Using Quantum ESPRESSO 7.5 with PBEsol, we search for the share of Pb replaced by Sr that brings the lattice parameter a of PbS (rock salt) to 5.9147 Å within 0.0040 Å. Only the settings 0, 25, 50, 75 and 100 % are admissible for the calculations.

The search begins at 75 %, with a result of 5.9479 Å. Too high, but a single point leaves the direction open, so a second run follows at 100 %. It yields 5.9682 Å. Drawing a straight line through the last two results points to about 34 %. The run at 25 %, closest to this, gives 5.9123 Å. This value falls inside the tolerance, which concludes the search.